Task: pick out, from 15 crystals of two elements, one with an elastic constant C44 of 20 GPa (within 3 GPa). The elastic constant C44 comes from SevenNet-l3i5 runs in SevenNet, one crystal per run. Each candidate's volume per atom is already known from earlier work. Here they are.

| candidate | volume per atom (Å³) |
|---|---|
| SnSe2 (Fd-3m) | 28.47 |
| HfN (rock salt) | 11.67 |
| Mo3Si (Pm-3n) | 14.89 |
| YSb (rock salt) | 29.99 |
| CdO (rock salt) | 13.71 |
| Ag3W (I4/mmm) | 17.45 |
| Zn3Co (P4_2/mnm) | 15.54 |
| YIn (CsCl type) | 26.83 |
| V2N (I4_1/amd) | 10.49 |
| InP (R-3m) | 27.05 |
| Ta3Si (Pm-3n) | 16.67 |
| LuN (rock salt) | 13.44 |
| Zr3C (P6_322) | 19.34 |
| PtSe (rock salt) | 18.67 |
| Co2Si (antifluorite) | 12.05 |

Earlier work on crystals of two elements helps here. In those crystals, the elastic constant C44 mostly falls as the volume per atom rises. So we pick candidates accordingly. First up is LuN, with a result of 128 GPa. Too high. The next candidate should have a larger volume per atom. We take YSb (29.99 Å³), which gives 16 GPa. A straight line through the last two results puts the target at a volume per atom of about 29.40 Å³. Of the candidates left, SnSe2 comes nearest, at 28.47 Å³, and it gave 16 GPa. A smaller volume per atom should bring the value up. So we try InP, at 27.05 Å³. The result is 12 GPa. Against the rule of thumb, InP takes us further from the target. The volume per atom is clearly not the only factor. We keep going. A smaller volume per atom should bring the value up. So we try YIn, at 26.83 Å³. The result is 22 GPa. That matches 20 GPa. The search ends after five runs.